This protocol describes a search for the pressure at which the lattice parameter a of CdF2 (fluorite) equals 5.21 Å within 0.01 Å. All runs use PET-OMAD-S+D3(BJ) in UPET 0.3.1. In this protocol, the allowed settings are fixed to 0, 3, 6, 9 and 12 GPa. Intermediate settings cannot be run.

We start at 0 GPa and obtain 5.36 Å. Known from physics: pressure usually shortens the lattice parameters. With the current value too high, the search moves to 6 GPa and obtains 5.28 Å.

From a linear estimate through the two most recent runs, the target should lie at about 11.3 GPa. The next run is at 12 GPa, the nearest available setting, and gives 5.21 Å. The result is within the tolerance, which completes the search. In total we made three runs.